**Finding the biaxial strain in the (0001) plane at which NiBPN (P-6m2) reaches a target density**

We want the biaxial strain in the (0001) plane at which NiBPN (P-6m2) has a density of 3.412 g/cm³. A tolerance of 0.005 g/cm³ is allowed. The runs use rev-vdW-DF2 in VASP. Runs are possible only at -1.2, 0, +1.2 and +2.4 %.

The search begins at 0 %, where the value is 3.473 g/cm³. The current result is too high. We know that stretching a crystal usually lowers its density. So we move to +2.4 %. The result there is 3.412 g/cm³. Close enough. The search stops after two runs.